At which strain along [001] under uniaxial stress does the volume per atom of Cs2SnCl6 (Fm-3m) reach 30.77 Å³, within 0.02 Å³? Calculations with PBEsol in VASP 6.6.1 answer this. The available runs use 0, +0.8, +1.6 and +2.4 %, and nothing lies in between.

The search begins at +1.6 %, which gives 30.96 Å³.

The current result is too high. Since stretching a crystal usually gives it more volume, the next run moves to 0 %, which gives 30.76 Å³.

This lies within the tolerance, so the search stops after two runs.

Between the runs, the value would equal 30.77 Å³ exactly at about +0.080 %.